### Finding the share of V replaced by Nb at which V3Ga (Pm-3n) reaches a target density

We determine at what share of V replaced by Nb the density of V3Ga (Pm-3n) comes to 8.061 g/cm³ within a tolerance of 0.200 g/cm³. The calculations are carried out with PBE in GPAW. Runs are available at 0, 16.7, 50 and 100 % and at no other setting.

The first run, at 100 %, gives 8.350 g/cm³. With the first run placed at the outermost setting and its result above the target, every remaining candidate lies on one side. The next step is 16.7 %, and it gives 7.002 g/cm³. With the target between the outcomes at 16.7 % and 100 %, the search moves to 50 %, a setting between the two, where the result is 7.587 g/cm³. The target of 8.061 g/cm³ is bracketed by the results for 50 % and 100 %, two neighbouring settings, but both remain outside the tolerance. Of the two, 100 % comes closest with 8.350 g/cm³. Linear interpolation suggests that the target would be met at about 81 %.